**Matching a target Debye temperature among crystals that contain iron**

Using SevenNet-0 in SevenNet 0.13.0, we calculate the Debye temperature of 8 crystals that contain iron one after another until one reaches 384.0 K within 6.0 K.

Earlier calculations report the mean nearest-neighbour distance of all candidates, and the table below summarises these values.

```
candidate	structure	mean nearest-neighbour distance (Å)
Fe2CoNi	R-3m	2.5089
Al2FeRu	P4/mmm	2.5524
MnFe3Co2	P-3m1	2.3768
FeHgPt2	P4/mmm	2.6758
FeCo3Ni4	P2/m	2.4703
Fe2Co5Cu3	P3m1	2.4630
Fe8Ni3Cu	P-3m1	2.5158
La2FeMoSi2	P-4m2	2.6563
```

We rely on earlier results for crystals that contain iron, in which a larger mean nearest-neighbour distance mostly accompanies a lower Debye temperature, to select among the candidates.

The search begins with La2FeMoSi2, which yields 237.5 K.

To bring the value up, we select Fe8Ni3Cu, whose mean nearest-neighbour distance of 2.5158 Å is smaller, and obtain 253.9 K.

This is too low, so we turn to a crystal with a smaller mean nearest-neighbour distance: MnFe3Co2, with 2.3768 Å, gives 382.8 K.

This crystal is the one sought, and the search ends.